Reaching a target minimum direct gap in Zr4HfO10 (R-3m) by varying the biaxial strain in the (0001) plane

To find the biaxial strain in the (0001) plane at which Zr4HfO10 (R-3m) has a minimum direct gap of 5.327 eV, within 0.004 eV, a series of HSEsol calculations was run in the unnamed code. The calculations start from structures that had previously been relaxed with PBEsol. Only the settings -1, 0, +1 and +2 % were available for the runs.

A first calculation at +1 % returns 5.299 eV. The result falls short of the target, and one run is not enough to tell which way to go. At +2 %, the second run yields 5.276 eV. A straight line through the last two runs reaches the target at about -0.2 %. The nearest available setting is 0 %, which gives 5.328 eV. The result lies within the tolerance, and the search is complete after three runs.